**Picking one of the crystals of three elements by its minimum direct gap**

We have 13 crystals of three elements to choose from. We want one with a minimum direct gap of 1.350 eV, give or take 0.200 eV. Each candidate is calculated in turn with PBEsol in VASP.

Earlier calculations give the mean nearest-neighbour distance of each candidate. Here they are.

```
candidate         mean nearest-neighbour distance (Å)
CsHF2 (I4/mcm)                                  1.627
LaSBr (P4/nmm)                                  2.889
Cd2TeSe (R3m)                                   2.681
Ba3SeS2 (P-6m2)                                 3.179
Al3InP4 (P-4m2)                                 2.393
Cs3AlO3 (P2_1/c)                                2.243
LiSnN (P6_3mc)                                  2.191
Al3GaP4 (P-43m)                                 2.365
Si3SnO8 (P3)                                    1.643
ZnCd2Te3 (P3m1)                                 2.720
SrCO3 (R-3c)                                    1.538
AgPS2 (R-3)                                     2.236
MgCo2O4 (spinel)                                1.912
```

Among crystals of three elements, a larger mean nearest-neighbour distance mostly goes with a smaller minimum direct gap, according to earlier results. That helps us pick the next candidate.

First candidate: LaSBr. Its minimum direct gap is 0.887 eV. That is too low. So next we pick a crystal with a smaller mean nearest-neighbour distance: ZnCd2Te3, at 2.720 Å. It gives 0.652 eV. The rule of thumb fails for ZnCd2Te3. Its result is further from the target. Other things matter besides the mean nearest-neighbour distance. We go on. We are below the target. So we look for a smaller mean nearest-neighbour distance. Al3InP4, at 2.393 Å, gives 1.464 eV. The search is over after three runs: this crystal is the one we were looking for.